**Searching among crystals that contain calcium for a target volume per atom**

Task: among 10 crystals that contain calcium, find one with a volume per atom of 26.830 Å³ to within 0.600 Å³. Candidates are calculated one after another with PBEsol in VASP.

The candidates with their known mean atomic mass:

```
candidate  structure  mean atomic mass (u)
CaZn3S4         P3m1                 45.56
CaHF           P-43m                 20.03
Ca2ZrHfO6       I4/m                 44.59
Ca2TiSnO6       P4mm                 34.27
CaZnO2          C2/m                 34.36
Ca2LiTl      Heusler                 72.87
Ca2VN3          C2/c                 28.85
Ca4S3O         Pm-3m                 34.06
CaCr2O4       spinel                 29.72
Ca2GeO4       I4/mmm                 30.97
```

In earlier results for crystals that contain calcium, those with a higher mean atomic mass mostly showed a larger volume per atom. So we lean on the mean atomic mass when choosing.

Run 1 is Ca2ZrHfO6, and the volume per atom comes out as 12.879 Å³.

Too low, so we chose Ca2LiTl, with a higher mean atomic mass of 72.87 u. It gives 27.572 Å³.

Too high, so we chose CaZn3S4, with a lower mean atomic mass of 45.56 u. It gives 21.533 Å³.

Search closed after three runs without a hit. Going by the results so far and the rule we used to steer the search, the crystal we want should have a mean atomic mass between 45.56 u and 72.87 u, but none of the remaining candidates falls in that window. The closest was Ca2LiTl, at 27.572 Å³.